This entry searches 12 films that contain calcium for an ionisation energy of 6.370 eV, allowing a deviation of 0.100 eV. Each candidate is calculated separately with r2SCAN in VASP 6.6.1. Listed below is the band gap of each candidate, as found in earlier calculations.

| candidate | crystal structure | film | band gap (eV) |
|---|---|---|---|
| CaSb2O6(11-20) | P-31m | 8.0 Å | 2.292 |
| CaZn2Sb2(10-11) | P-3m1 | 6.8 Å | 0.834 |
| Ba2CaMoO6(110) | Fm-3m | 8.8 Å | 2.217 |
| CaBr2(001) | rutile | 11.0 Å | 4.933 |
| CaF2(010) | Pmc2_1 | 12.5 Å | 6.437 |
| CaLaAlO4(100) | I4mm | 5.6 Å | 2.460 |
| CaMg2Sb2(10-11) | P-3m1 | 7.1 Å | 1.404 |
| CaTiO3(001) | Pnma | 5.3 Å | 3.404 |
| CaRu2O6(11-20) | P-31m | 5.2 Å | 0.282 |
| CsCaBr3(10-10) | P6_3/mmc | 6.7 Å | 5.063 |
| Ca3H2I4(100) | I4/mmm | 13.4 Å | 3.004 |
| CaCN2(11-20) | R-3m | 7.4 Å | 3.431 |

Among films that contain calcium, a larger band gap has generally gone together with a higher ionisation energy in earlier results, and the search makes use of this. For CaZn2Sb2(10-11), the first candidate, the calculation yields 4.296 eV. The value lies below the target. The search therefore turns to CaCN2(11-20), whose band gap of 3.431 eV is larger, and obtains 4.718 eV. A larger band gap is called for, as the last value was too low. For CsCaBr3(10-10), with a band gap of 5.063 eV, the calculation gives 6.420 eV. The search thus ends with this crystal, whose value matches the target of 6.370 eV within the tolerance.